### Dependence of the volume per atom of GaIn3Se3S (P3m1) on pressure, with a search for a set value

At which pressure the volume per atom of GaIn3Se3S (P3m1) reaches 25.622 Å³, within 0.100 Å³, is determined below by a series of LDA calculations in CP2K 2026.2. The available runs are restricted to the settings 0, 1, 2 and 4 GPa.

At 0 GPa, the first run yields 26.417 Å³. It is known that pressure lowers the volume per atom. With the present value too high, the appropriate next setting is 1 GPa, and it gives 25.627 Å³. The value is within the tolerance of the target, so the search stops here, after two runs in total.